Reaching a target volume per atom in ZrSn4S10 (P-3m1) by adjusting the biaxial strain in the (0001) plane

For ZrSn4S10 (P-3m1), the aim is a volume per atom of 22.654 Å³, within 0.040 Å³. The biaxial strain in the (0001) plane is varied, and each setting is calculated with PET-OMat-S+D3(BJ) in UPET. Runs can be carried out at -1.6, -0.8, 0, +0.8 and +1.6 %, and at no other setting.

The initial run is made at 0 % and gives 22.447 Å³. Because stretching a crystal usually gives it more volume, the search can respond to a value that is too low in a definite way. It continues with +1.6 %. That run gives 22.756 Å³. Drawing a straight line through the two latest points places the target near +1.07 %. The run is made at +0.8 %, the nearest available setting, and gives 22.637 Å³. This result is within the tolerance. No further run is needed.